# Selection of a crystal by maximum zone-centre phonon frequency without LO shift from crystals of space group R3m that contain phosphorus

Target: a maximum zone-centre phonon frequency without LO shift of 305.98 cm⁻¹, within 10.00 cm⁻¹. Candidates: 12 crystals of space group R3m that contain phosphorus. Method: PBEsol in SIESTA 5.4.2, one candidate per run.

The table lists the volume per atom of every candidate, taken from earlier calculations.

| candidate | volume per atom (Å³) |
|---|---|
| AlSbP2 | 25.527 |
| Ga2AsP | 21.748 |
| Al2PN | 15.155 |
| GaBP2 | 15.902 |
| TlSbPBr | 27.985 |
| ScCdPS | 24.793 |
| In2AsP | 27.258 |
| In7As3P4 | 27.054 |
| Al2AsP | 21.965 |
| GaInAsP | 24.454 |
| NiAgPBr | 17.593 |
| AlIn3Bi2P2 | 30.157 |

For crystals of space group R3m that contain phosphorus, earlier results link a larger volume per atom to a lower maximum zone-centre phonon frequency without LO shift in most cases. Candidates are chosen with this in mind.

The first candidate is Al2PN. Its maximum zone-centre phonon frequency without LO shift comes out as 632.89 cm⁻¹. The result exceeds the target. Next comes In7As3P4, whose volume per atom is larger at 27.054 Å³. Result: 324.09 cm⁻¹. Linear estimate from the last two results: a volume per atom of about 27.752 Å³. The closest remaining candidate is TlSbPBr, at 27.985 Å³. Result: 282.14 cm⁻¹. A straight line through the last two results puts the target at a volume per atom of about 27.456 Å³. Of the remaining candidates, In2AsP comes nearest (27.258 Å³) and gives 303.85 cm⁻¹. The search ends with this crystal.